Reaching a target minimum optical phonon frequency for SiGe (wurtzite) by adjusting the biaxial strain in the (11-20) plane

In this example we search for a value of the biaxial strain in the (11-20) plane. At that value, the minimum optical phonon frequency of SiGe (wurtzite) should be 62.9 cm⁻¹, give or take 0.8 cm⁻¹. We use PBEsol in VASP for every run. Keep in mind that only a few settings are available. They are -2.4, -1.2, 0, +1.2 and +2.4 %.

At +1.2 %, the first calculation yields 68.7 cm⁻¹. This value is too high. One run does not tell us which way to go. So we make a second run at 0 %, which gives 66.4 cm⁻¹. The result got closer to the target. It still has not reached it. We go on to -1.2 % and get 62.4 cm⁻¹. This result is within the tolerance. No more runs are needed.

Every run we made so far appears in the table below. The runs are listed from first to last.

```
strain (%)  min. optical phonon at Γ (cm⁻¹)
1.2                                    68.7
0                                      66.4
-1.2                                   62.4
```